This search targets a change in volume per atom of -7.08 % (within 0.30 %) for Al4C3 (R-3m), varying the pressure. All runs use PBEsol in VASP 6.6.1. Runs can be performed at 4, 8, 12 and 16 GPa, but not at any intermediate setting.

At 4 GPa, the first result is -2.28 %. A value that is too high at an end setting leaves only one direction open. Moving that way, we try 8 GPa next and find -4.34 %.

Drawing a straight line through the latest two points puts the target near 13.3 GPa. At 12 GPa, the closest setting, the result is -6.21 %. The last step went the right way but not far enough, so we go on to 16 GPa, which gives -7.92 %. No available setting meets the tolerance. The neighbours 12 GPa and 16 GPa bracket the target of -7.08 %, and 16 GPa comes closest at -7.92 %. Linear interpolation puts the target near 14.0 GPa.